A search through crystals of space group R3c for a wanted value of minimum direct gap

We look for a crystal with a minimum direct gap of 2.751 eV, give or take 0.100 eV, among 15 crystals of space group R3c. The calculations use LDA in GPAW and are done for one candidate at a time. These calculations start from structures that had already been relaxed with PBEsol.

The mean atomic mass is already known for every candidate, as listed below.

```
candidate  mean atomic mass (u)
YInO3                      50.3
TiZnO3                     32.2
GaInO3                     46.5
ScGaO3                     32.5
LiNbO3                     29.6
LiBiO3                     52.8
NbAgS3                     59.4
AlGaO3                     28.9
LuGaO3                     58.5
LiTaO3                     47.2
ScInO3                     41.6
CdTiO3                     41.7
ScAlO3                     24.0
GaBiO3                     65.3
TaAgS3                     77.0
```

For crystals of space group R3c, earlier results suggest that the minimum direct gap tends to be smaller when the mean atomic mass is higher. We let this guide the search. The first candidate is LiNbO3, and its minimum direct gap comes out as 3.472 eV. This is too high, so we turn to a crystal with a higher mean atomic mass: ScInO3, with 41.6 u. It gives 2.798 eV. This crystal meets the requirement, and we stop here after two runs.